SiGe3O8 (P2/m): vary share of O replaced by N until the gap between filled and empty levels is 0.20 eV (tolerance 0.02 eV). Calculated with LDA using CP2K. Structures relaxed beforehand with PBE. Runs are available only at 0, 3.12, 6.25 and 12.5 %.

Run 1, at 0 %: 1.67 eV. Result of the first run is above the target. That run already sat at the limit of the range, so the search can only move one way. 6.25 % gives 0.25 eV. Still short of the target. Further on at 12.5 % gives 0.20 eV. That meets the tolerance. No further runs needed.